Our goal is an electron mean free path at 300 K of 4.74 nm, within 0.80 nm, among 13 crystals that contain magnesium. We compute the electron mean free path at 300 K of one candidate after another with PBEsol in the unnamed code. Previous calculations supply the Drude plasma energy for all candidates, which the table shows.

\begin{tabular}{lr}
\hline
candidate & Drude plasma energy (eV) \\
\hline
MgZr3 (I4/mmm) & 2.50 \\
Y3MgO (Pm-3m) & 3.41 \\
CaMg3 (Fm-3m) & 5.01 \\
SrMg3 (Fm-3m) & 4.40 \\
MgAg3 (Cu3Au type) & 8.65 \\
MgAuSn (half-Heusler) & 6.61 \\
Mg2Cd (antifluorite) & 7.17 \\
MgScAg2 (Heusler) & 5.38 \\
La3MgO (Pm-3m) & 4.63 \\
MgNbPt2 (P4/mmm) & 5.53 \\
MgAg (CsCl type) & 8.51 \\
MgAuSn (P6\_3mc) & 6.02 \\
MgNiSb (half-Heusler) & 5.92 \\
\hline
\end{tabular}

Earlier results on crystals that contain magnesium point to a trend: where the Drude plasma energy is higher, the electron mean free path at 300 K is mostly longer. This trend guides the choice.

First we calculate Y3MgO, which gives an electron mean free path at 300 K of 6.61 nm.

That is too high, so we turn to a crystal with a lower Drude plasma energy: MgZr3, with 2.50 eV. It gives 5.07 nm.

This crystal meets the requirement, and we end the search.